Among 9 crystals that contain manganese, one with a formation energy of -1.51 eV/atom, within 0.06 eV/atom, is sought. Calculations with PBE in Quantum ESPRESSO 7.5 are run one candidate at a time. The candidates and their known mean atomic masses are listed below.

```
candidate,mean atomic mass (u)
Mn3Cr3O8 (R-3m),32.06
MnCd4S5 (P3m1),66.49
MnFePd9Pt (P3m1),105.30
MnSeO4 (Cmcm),32.98
MnAs (NiAs type),64.93
SrMnNO2 (P4/mmm),37.71
Nb3V3Mn2 (R3m),67.68
Mn2Ni9Pt (P4/mmm),69.43
Cs2MnAuCl6 (P-3m1),73.04
```

For crystals that contain manganese, earlier results link the mean atomic mass and the formation energy. A higher mean atomic mass mostly means a higher formation energy. The choice of candidates follows this rule. First, Mn3Cr3O8 is calculated. The result is -1.76 eV/atom. This is too low, so the next candidate has a higher mean atomic mass: SrMnNO2, with 37.71 u. It gives -1.47 eV/atom. This crystal meets the target. The search took two runs.